The question here is which of 10 crystals of four elements has a band gap of 0.79 eV, within 0.10 eV. The band gap is calculated one candidate at a time with LDA in VASP. Earlier calculations provide the formation energy for every candidate, as summarised below.

| candidate | structure | formation energy (eV/atom) |
|---|---|---|
| K2Zn3TeN2 | P6/mmm | -0.2792 |
| MnAlAgPt | F-43m | -0.2486 |
| Nb3AlGa2N8 | Pm | -0.9483 |
| ScHf2NbO8 | Cmm2 | -3.6970 |
| HfTiVN3 | P3m1 | -1.8979 |
| ZnIn2SiO6 | I4/m | -2.0295 |
| Ta2VMoSi8 | P4/mmm | -0.5027 |
| LiGaAuPt | F-43m | -0.4889 |
| LaAl2BiO6 | P4_2/mcm | -3.1446 |
| Mg2SnPF3 | P4/mmm | -1.8520 |

In earlier results for crystals of four elements, crystals with a higher formation energy were mostly found to have a smaller band gap. This is taken into account when selecting the next candidate. The search begins with HfTiVN3. Its calculated band gap is 0.00 eV. The result lies below the target. We therefore move to a lower formation energy and calculate LaAl2BiO6 (-3.1446 eV/atom), which yields 2.88 eV. Following a straight line through the last two results, the target should lie near a formation energy of -2.2399 eV/atom. The closest remaining candidate, ZnIn2SiO6 at -2.0295 eV/atom, gives 0.86 eV. The search is complete after three runs, with this crystal as the result.